We look for the strain along [110] under uniaxial stress at which the minimum direct gap of MgSiP2 (I-42d) reaches 2.205 eV, within 0.010 eV, and answer this with DD-r2SCANH calculations in the unnamed code. We relax the crystal structures with r2SCAN before these calculations. At present the workflow accepts just the settings -2, -1, 0, +1 and +2 %.

Our first run uses 0 % and returns 2.234 eV. This is too high, and one run does not show which way to go, so we make a second run at -2 %. It gives 2.322 eV. By a linear estimate, the target lies at about +0.7 %. The run at +1 %, the nearest available setting, gives 2.179 eV. The results for the neighbouring settings 0 % and +1 % straddle 2.205 eV, and neither is close enough. The search settles on +1 %, the closer of the two, with 2.179 eV. A linear fit between them reaches the target at about +0.5 %.